This entry searches for the strain along [1-100] under uniaxial stress at which Zr3Hf2N5 (R-3m) has a uniaxial stress of 4.749 GPa, within 0.900 GPa. All runs use PBEsol in VASP. Runs are available only at -2.4, -1.2, +1.2 and +2.4 %.

At -1.2 %, the first run gives -4.165 GPa. The value so far is too low. Since more stretching needs more tensile stress, the next setting is +1.2 %. It gives 4.170 GPa. That is close enough to 4.749 GPa. Search done after two runs.